Using the unnamed code with PBE0, we search for the pressure at which the band gap of Si3Ge3N8 (Pm) equals 5.669 eV within 0.010 eV. Each crystal structure was first relaxed with PBEsol, and the calculations were then performed on the relaxed structures. The runs are restricted to 0, 2, 4 and 6 GPa, and no other settings can be used.

At 6 GPa, the first calculation gives 5.859 eV.

At the extreme setting the value is too high. With no setting further out to try, the search has to continue on the opposite side, and 2 GPa is the next candidate. Its result is 5.674 eV. That is within the tolerance, so the search finishes after two runs.